Finding the biaxial strain in the (001) plane that gives Ti5NiSi2B (Amm2) a target volume per atom

Using GPAW at the PBEsol level, we search for the biaxial strain in the (001) plane that brings the volume per atom of Ti5NiSi2B (Amm2) to 13.80 Å³ within 0.02 Å³. We considered exclusively the values -1, 0, +1 and +2 %.

The first run, at 0 %, gives 13.48 Å³. At this stage the result is too low. It is known that stretching a crystal usually gives it more volume. The search therefore moves to +2 %, which yields 13.80 Å³. This lies within the tolerance of the target, so the search ends after two runs.